# Band gap among crystals that contain sulfur

This entry seeks, among 8 crystals that contain sulfur, one with a band gap of 3.9 eV, within 0.1 eV. The band gap is calculated for one candidate at a time with r2SCAN+rVV10+SOC in the unnamed code.

Known values of the formation energy from earlier calculations are collected for all candidates here.

\begin{tabular}{lr}
\hline
candidate & formation energy (eV/atom) \\
\hline
ReTeS (R3m) & -0.0500 \\
MoS2 (P6\_3/mmc) & -1.0675 \\
KMg2GaS4 (I-42m) & -1.4218 \\
Mg2GaAuS4 (I-42m) & -1.0926 \\
ScInS2 (P6\_3/mmc) & -1.5848 \\
ZnPbS2 (P-6m2) & -0.5556 \\
Mg2GaAgS4 (I-42m) & -1.1902 \\
LiMg2GaS4 (I-42m) & -1.4670 \\
\hline
\end{tabular}

Earlier results for crystals that contain sulfur show that those with a higher formation energy mostly have a smaller band gap. This guides the choice among the candidates.

Starting with ReTeS gives 0.0 eV.

Since the result falls short of the target, LiMg2GaS4 follows, its formation energy being lower at −1.4670 eV/atom. The result is 3.8 eV.

The search ends here, since this crystal meets the target of 3.9 eV.